Which of 11 crystals that contain iron has a formation energy of -1.2915 eV/atom, within 0.0900 eV/atom? Candidates are calculated one after another with PBE in Quantum ESPRESSO 7.5. For each candidate, the mean nearest-neighbour distance from previous calculations is shown in the table below.

| candidate | structure | mean nearest-neighbour distance (Å) |
|---|---|---|
| Mn3Fe2Ni5 | P4/mmm | 2.499 |
| Mn3Fe2O5 | R-3m | 2.181 |
| FeCu3Sb2 | P4mm | 2.616 |
| FeRu | CsCl type | 2.569 |
| FeCu5Sn6 | R-3 | 2.599 |
| MnFe2Ni | P4mm | 2.434 |
| LiScFe2O4 | P4/mmm | 2.004 |
| LaFeO3 | P3m1 | 2.094 |
| Li3FeN2 | Ibam | 1.995 |
| Cs2LiFeF6 | P-3m1 | 2.224 |
| FePd | CsCl type | 2.642 |

Earlier results for crystals that contain iron show that those with a larger mean nearest-neighbour distance mostly have a higher formation energy. This is used to guide the choice of candidates.

The search starts with FeCu5Sn6, for which 0.0186 eV/atom is obtained. This is too high, so a crystal with a smaller mean nearest-neighbour distance is taken next: Mn3Fe2O5, with 2.181 Å. It gives -1.0829 eV/atom. A straight line through the last two results puts the target at a mean nearest-neighbour distance of about 2.102 Å. LaFeO3 comes nearest among those left (2.094 Å) and gives -2.0858 eV/atom. The search was ended without a match. From the results obtained and the rule applied in the search, the wanted crystal is expected to have a mean nearest-neighbour distance between 2.094 Å and 2.181 Å, but none of the untried candidates falls in this range. The closest value was found for Mn3Fe2O5, at -1.0829 eV/atom.